Here 15 crystals that contain mercury are checked one at a time for an effective electron mass of 0.16 mₑ, to within 0.01 mₑ, using PBE in VASP. The crystal structures were relaxed beforehand with PBEsol.

From earlier calculations, we already know the minimum direct gap of every candidate. The table lists them.

```
candidate     structure  minimum direct gap (eV)
Mg2CdHgTe4           Cm                    1.046
HgPb2S3            P3m1                    0.498
CdHgSn2Te4           Cm                    0.636
Zn2CdHgTe4         P3m1                    0.371
Li2HgGeO4        C222_1                    1.620
Zn2CdHgS4          P3m1                    0.797
ZnCd3HgTe5           Cm                    0.482
Mg2HgS3            P3m1                    0.744
Li4Hg2SiGeO8         Pm                    1.976
Zn2HgS3            P3m1                    0.441
Zn2CdHgTe4           Cm                    0.498
ZnCdHgTe3          Imm2                    0.322
Mg3HgTe3S          Pmm2                    1.161
Zn3HgTe4         P6_3mc                    0.747
HgPbSeS            P3m1                    0.802
```

Among crystals that contain mercury, a larger minimum direct gap has mostly gone with a larger effective electron mass in earlier results. That guides the choice here.

First up is ZnCd3HgTe5, with an effective electron mass of 0.04 mₑ. That is too low, so next is a crystal with a larger minimum direct gap. This is Mg3HgTe3S, at 1.161 eV, and it gives 0.16 mₑ. This is the one. No further candidates are needed.